The question for Ni2Si (Pnma) is which pressure gives a volume per atom of 9.89 Å³ within 0.05 Å³. Runs with PBEsol in the unnamed plane-wave code settle it. Runs are possible only at 0, 0.3, 0.7, 1.5, 1.8, 4.2, 9, 18 and 30 GPa, so the answer is limited to these settings.

The first run, at 0 GPa, gives 10.62 Å³.

So far the result is too high. It is known that pressure lowers the volume per atom. This points to 0.7 GPa as the next setting, which yields 10.58 Å³.

From the last two runs, a linear estimate gives 12.78 GPa. At 9 GPa, the closest available setting, the result is 10.22 Å³.

The straight line through the last two results meets the target at roughly 16.61 GPa. Running at the nearest setting, 18 GPa, gives 9.90 Å³.

This is within the tolerance, so the search stops here.